To find the biaxial strain in the (0001) plane at which Hf2Ti3C2N3 (R3m) has an in-plane stress of 6.9 GPa, within 1.0 GPa, a series of r2SCAN calculations was run in VASP. Runs can be performed at -2.4, -1.2, +1.2 and +2.4 %, and at no settings in between.

The search begins at -1.2 %, with a result of -7.2 GPa. At this point the result is too low. It is known that more stretching needs more tensile stress. This points the search toward +1.2 %, where the value is 7.1 GPa. The value is close enough to the target, and the search ends after two runs. Between the runs, the value would equal 6.9 GPa exactly at roughly +1.17 %, by interpolation.